Finding a crystal with a wanted density among crystals that contain selenium

Using MACE-MPA-0 in MACE 0.3.16, I calculated the density for one candidate at a time, to find which of 10 crystals that contain selenium reaches 4.746 g/cm³ within 0.100 g/cm³.

Below is the mean atomic mass of every candidate, which did not need to be calculated:

| candidate | structure | mean atomic mass (u) |
|---|---|---|
| LaNbSe4 | I4_1/a | 91.3 |
| Zn4TeSeS2 | Pmm2 | 66.5 |
| HfMoTe2Se2 | P2/m | 114.6 |
| CdSnSe2 | R-3m | 97.3 |
| Zn2Cd4Se5S | P3m1 | 83.9 |
| Zn5TeSe2S2 | R3m | 67.7 |
| Cd4SeS3 | Pm-3m | 78.1 |
| Na3SeS2 | P4/mmm | 35.3 |
| Li2Al2SeS3 | C2 | 30.4 |
| GaAuGeTe2Se2 | C2 | 107.5 |

In earlier results for crystals that contain selenium, the mean atomic masses and densities mostly rise together, a higher mean atomic mass going with a higher density. I used this when choosing among the candidates.

The first calculation, for HfMoTe2Se2, gave 7.349 g/cm³. Since this exceeds the target, I turned to a crystal with a lower mean atomic mass, namely Zn4TeSeS2 (66.5 u), and obtained 4.746 g/cm³. That result identifies the crystal I was looking for, and no further candidates were examined.